Which share of Cd replaced by Hg gives the wanted density for Mg2Cd3Te5 (I-4m2)

For Mg2Cd3Te5 (I-4m2), I need the share of Cd replaced by Hg that brings the density to 6.116 g/cm³, within 0.060 g/cm³. The runs use r2SCAN in the unnamed plane-wave code. Only 0, 16.7, 66.7, 83.3 and 100 % can be computed, so I stay with those.

I start at 16.7 %. It gives 5.114 g/cm³.

Too low. One run does not show which way to go, so I try 83.3 %. It gives 5.944 g/cm³.

Drawing a straight line through the last two results, I expect the target at about 97 %. At 100 %, the nearest setting, the result is 6.150 g/cm³.

This result is within the tolerance, so no further runs are needed.